Using PBE in VASP, the volume per atom was calculated for one candidate at a time, to find which of 12 crystals that contain zirconium reaches 11.763 Å³, within 0.200 Å³.

The candidates are listed below together with their mean atomic mass, which was already available.

```
candidate           mean atomic mass (u)
SrEuZrHfO6 (F-43m)                 60.53
ZrTiO2 (P321)                      42.77
ZrHfTiN3 (P-6m2)                   59.93
ZrTi2SnO8 (Imm2)                   36.14
ZrHf2SnO8 (Amm2)                   57.91
ZrHf2Cr2Si3 (Cmcm)                 79.56
ZrNb2H4 (I4_1/a)                   40.15
BaZrSi2Ge2 (Imm2)                  71.66
ZrVWC2 (R3m)                       70.01
ZrHf2TaO8 (C222)                   63.10
ZrTi3Si4 (Cc)                      43.40
BaZr2PbO6 (P4/mmm)                 62.30
```

Earlier results for crystals that contain zirconium show that those with a higher mean atomic mass mostly have a larger volume per atom. This guides the choice of the next candidate.

Starting with ZrTi3Si4, the calculated volume per atom is 15.679 Å³.

Since the value is too high, the next candidate should have a lower mean atomic mass. That is ZrTi2SnO8, at 36.14 u, and it yields 11.791 Å³.

That settles it. This crystal is the one looked for, after two runs in total.